# Finding the pressure that gives NbMoCN (R3m) a chosen lattice parameter c

The aim is to find the pressure at which the lattice parameter c of NbMoCN (R3m) reaches 15.0768 Å, within 0.0060 Å. Calculations with MACE-MPA-0 in MACE answer this. The search is restricted to 0, 3, 6, 9 and 12 GPa, since runs are possible at these settings alone.

The initial setting is 0 GPa. It gives 15.2089 Å. It is known that pressure usually shortens the lattice parameters. With the current value too high, this fixes the side on which the next setting lies. The run at 3 GPa gave 15.1651 Å. Following a straight line through the two latest results, the target should lie near 9.0 GPa. The run is made at 9 GPa and yields 15.0880 Å. The target has not yet been reached in this direction. Continuing to 12 GPa gives 15.0583 Å. No available setting gives a result within the tolerance. The target of 15.0768 Å is bracketed by the neighbouring settings 9 GPa and 12 GPa. Of these, 9 GPa comes closest, with 15.0880 Å. A straight line through the two results meets the target at roughly 10.1 GPa.